Which of 11 crystals of three elements comes to a maximum zone-centre phonon frequency without LO shift of 740.5 cm⁻¹, give or take 10.0 cm⁻¹? To find out, PW91 calculations in VASP are run for one candidate at a time. Earlier calculations have already provided the volume per atom of every candidate, summarised in the table that follows.

\begin{tabular}{lr}
\hline
candidate & volume per atom (Å³) \\
\hline
Si6SnPb (R3m) & 24.5 \\
Si7Ge8Sn (P-4m2) & 23.0 \\
Na3LiBr4 (P-43m) & 33.3 \\
HgCdSe2 (P-4m2) & 30.3 \\
CdHgS2 (P-4m2) & 26.6 \\
CsBiO3 (cubic perovskite) & 17.3 \\
ZnGeN2 (R3m) & 12.1 \\
LiInTe2 (P3m1) & 33.9 \\
Nb2CuRu (P4/mmm) & 15.8 \\
RbTl2Bi (Heusler) & 35.7 \\
Na3AuO (Pm-3m) & 19.6 \\
\hline
\end{tabular}

Among crystals of three elements, a larger volume per atom has generally gone together with a lower maximum zone-centre phonon frequency without LO shift in earlier results, which helps to decide which candidate to try.

The first candidate is Na3AuO, with a calculated maximum zone-centre phonon frequency without LO shift of 346.6 cm⁻¹. The value is too low, which points to a smaller volume per atom. The next choice, ZnGeN2 at 12.1 Å³, yields 746.0 cm⁻¹. This result lies within the tolerance, and the crystal is the one sought.